### Which of the crystals that contain fluorine meets a target band gap

Among 12 crystals that contain fluorine, one with a band gap of 7.0 eV, within 0.2 eV, is sought. Each candidate gets a separate PBE calculation in Elk 10.4.9. All calculations use structures previously relaxed with PBEsol. The table lists the known mean atomic mass of each candidate.

| candidate | mean atomic mass (u) |
|---|---|
| CsKF2 (P4/mmm) | 52.5 |
| LaAgF4 (P-6m2) | 53.8 |
| CaF2 (Pmc2_1) | 26.0 |
| MgF2 (rutile) | 20.8 |
| NaYF4 (R-3m) | 31.3 |
| LiBF4 (P-43m) | 15.6 |
| AgHF2 (R-3m) | 36.7 |
| BaCaF4 (R-3m) | 42.2 |
| LiGaF4 (P-43m) | 25.4 |
| CaF2 (P4/mmm) | 26.0 |
| ZrNF (half-Heusler) | 41.4 |
| Cs2ClF (P4/mbm) | 80.1 |

Earlier results for crystals that contain fluorine show that a higher mean atomic mass mostly goes with a smaller band gap. This guides the choice. First calculated is ZrNF: 3.2 eV. A lower mean atomic mass should raise the result, so MgF2 (20.8 u) follows and gives 7.1 eV. This is the crystal the search was looking for.